For Nb3VC2 (P3m1), we look for the shear strain between [1-100] and [11-20] that brings the mean nearest-neighbour distance to 2.1121 Å, within 0.0020 Å. The runs are done with LDA in SIESTA 5.4.2. Runs can only be done at 0, +1.5, +3 and +4.5 %. Nothing in between is available.

Starting at 0 %, the calculation returns 2.1243 Å. With the first run at an extreme setting giving too high a value, there was only one way to go, and +3 % was run next, giving 2.1034 Å.

A straight line through the last two runs reaches the target at about +1.8 %. The nearest available setting is +1.5 %, which gives 2.1134 Å. The run at +1.5 % gives 2.1134 Å, which meets the target, after three runs in total.

The following table summarizes every run so far, in chronological order.

```
strain (%)	mean nearest-neighbour distance (Å)
0	2.1243
3	2.1034
1.5	2.1134
```